We sought the strain along [001] under uniaxial stress at which the mean nearest-neighbour distance of Pt (fcc) reaches 2.814 Å, within 0.001 Å, using LAK calculations in VASP 6.6.1. Within this study, runs can be made at -3.6, -2.4, -1.2 and 0 % and at no other setting.

Starting from 0 %, we obtain 2.832 Å. At this stage the result was too high. It is known that stretching a crystal usually moves its atoms apart, so −1.2 % was chosen next, giving 2.823 Å.

Linear estimation from the last two results places the target near −2.4 %, so we ran −2.4 %, which yields 2.815 Å. Since this result is within the tolerance, no further runs were needed. In total, the search took three runs.